## Step by step: screening crystals that contain arsenic for their bulk modulus

Our question: among 12 crystals that contain arsenic, which one has a bulk modulus of 58 GPa, to within 2 GPa? Each candidate is calculated separately with PBE in VASP 6.6.1.

Before we start, it helps to look at the volume per atom of each candidate, which is known from earlier calculations.

```
candidate           volume per atom (Å³)
CsBa2AsBr2 (P-6m2)                  42.6
Al4GaSb2As3 (R3m)                   26.1
Al5GaAs3P3 (Pmm2)                   22.2
Cd2AsBr (P3m1)                      33.3
Al2In2AsP3 (Pmm2)                   24.1
Ga4SbAsP2 (Pm)                      23.8
GaAs (Pa-3)                         21.9
Sb5As3 (R3m)                        28.5
Al3InSb2As2 (Pmm2)                  28.2
InTlAsP (Pmm2)                      29.1
Al4SbAs2P (P-42m)                   24.4
RuAs4 (P2_1/c)                      19.3
```

A useful pattern from earlier results: among crystals that contain arsenic, a larger volume per atom mostly comes with a lower bulk modulus. We will use this as a guide.

Starting with Al5GaAs3P3, we get a bulk modulus of 74 GPa.

To bring the value down toward the target, we try Al4GaSb2As3, with a larger volume per atom of 26.1 Å³. The result is 58 GPa.

This crystal matches the target closely enough, and the search is complete.